Crystals of three elements: search by mean nearest-neighbour distance

Target: mean nearest-neighbour distance = 2.3838 Å ± 0.0400 Å. Candidates: 11 crystals of three elements. Method: MACE-MPA-0 in MACE 0.3.16, one candidate per run. For every candidate the mean atomic mass is available in advance:

```
candidate  structure  mean atomic mass (u)
Ta3NbO8       P4/mmm                  63.6
GeTeS4          Cmmm                  54.7
Nb2V4N3         C2/m                  48.0
Ru6Si2Ge       P-62m                  81.7
ScInN2        Pmn2_1                  46.9
CeIn5Rh       P4/mmm                 116.7
HfTi3N4       P4/mmm                  47.3
V5Mn5Si6        P31m                  43.6
TiWO5           Amm2                  44.5
Ta2Al9W         Fmmm                  65.7
GaInTe2         R-3m                 109.9
```

The choice is guided by earlier results for crystals of three elements, in which a higher mean atomic mass was mostly accompanied by a larger mean nearest-neighbour distance.

1. TiWO5 is calculated first. Its mean nearest-neighbour distance is 1.9127 Å.
2. The result falls short of the target. The next candidate has a higher mean atomic mass: Ru6Si2Ge (81.7 u), giving 2.4007 Å.

This crystal is the one sought, and the search ends after two runs.